### Setting the width of the top valence band of SnS2 (P6_3mc) by isotropic strain

Calculations with PBE+D3(BJ) in the unnamed plane-wave code determine at which isotropic strain the width of the top valence band of SnS2 (P6_3mc) reaches 1.36 eV, to within 0.03 eV. No setting other than -5.18, -4.62, -0.99 and 0 % can be run.

A first calculation at 0 % returns 0.93 eV.

Starting from an end of the range gave a value that was too low. All remaining settings lie on one side, and -0.99 % is next. The result is 1.01 eV.

Drawing a straight line through the last two points puts the target near -5.32 %. At -5.18 %, the nearest available setting, the value is 1.44 eV.

A straight line through the two latest results meets the target near -4.40 %, so the next run uses -4.62 % and gives 1.37 eV.

This is within the tolerance, so the search ends.